We sought which of 12 crystals that contain cadmium has a volume per atom of 23.57 Å³, within 0.60 Å³, calculating the volume per atom one candidate at a time with PBEsol in VASP 6.6.1.

The previously known mean atomic masses of the candidates are collected in the following table.

```
candidate            mean atomic mass (u)
ScTaCdAs (Pmmn)                     103.3
MgCd3Te2SeS (Pmm2)                   91.0
Cs2CdPbF6 (R-3m)                     69.9
Zn2Cd2TeSe3 (P3m1)                   90.0
MgZnCd2Se2S2 (P3m1)                  67.1
TiCdSeO2 (P4/mmm)                    54.2
CdHg2SnS4 (Pmmm)                     95.1
K4CdBi2 (R-3m)                       98.1
CdS (R3m)                            72.2
CdZnS2 (R-3m)                        60.5
Zn3CdO4 (P-4m2)                      46.6
MgZn2CdTe4 (Cm)                      97.2
```

Earlier results for crystals that contain cadmium show that those with a higher mean atomic mass mostly have a larger volume per atom. This guides the choice among the candidates. The first candidate is Zn2Cd2TeSe3, with a calculated volume per atom of 26.67 Å³. As the result is too high, CdS was taken next because of its lower mean atomic mass, 72.2 u, and it gives 24.81 Å³. On a linear estimate from the two most recent results, the target corresponds to a mean atomic mass near 60.3 u. The closest remaining candidate is CdZnS2, at 60.5 u. Its result is 17.73 Å³. On a linear estimate, the target should be met at a mean atomic mass near 70.2 u. Cs2CdPbF6, with a mean atomic mass of 69.9 u, is the nearest of the remaining crystals and gives 19.93 Å³. The search therefore concludes without finding a suitable crystal. According to the guiding rule and the values obtained so far, the mean atomic mass of the wanted crystal should lie between 69.9 u and 72.2 u, but every untried candidate lies outside this window. The nearest value, 24.81 Å³, was found for CdS.